What we want is the biaxial strain in the (001) plane at which Sr2ZrRuO6 (I4/m) has a density of 5.380 g/cm³, give or take 0.020 g/cm³. To find it, we run MACE-MPA-0 calculations in MACE. Here the choice is fixed in advance: a run is possible at 0, +1.5, +3 and +4.5 % and at no other setting.

Our first run is at 0 %, and it returns 5.710 g/cm³. With the value too high, and given that stretching a crystal usually lowers its density, the next setting to try is +3 %. It gives 5.490 g/cm³. A linear estimate from the last two runs points to about +4.5 %. Taking the nearest available setting, +4.5 %, we get 5.378 g/cm³. That is within the tolerance, so we stop.